The question is which strain along [1-100] under uniaxial stress gives TaS2 (CdI2 type) a density of 7.360 g/cm³, within 0.005 g/cm³. It is answered by calculations with PBE+D3(BJ), carried out in the unnamed plane-wave code. Calculations are available only at the following settings: -1, -0.5, 0, +0.5 and +1 %.

A first calculation at -1 % gives 7.386 g/cm³. Because stretching a crystal usually lowers its density, a value that is too high points the search towards -0.5 %, where the result is 7.362 g/cm³. That is close enough to 7.360 g/cm³, and no further runs are made. In total two runs were needed.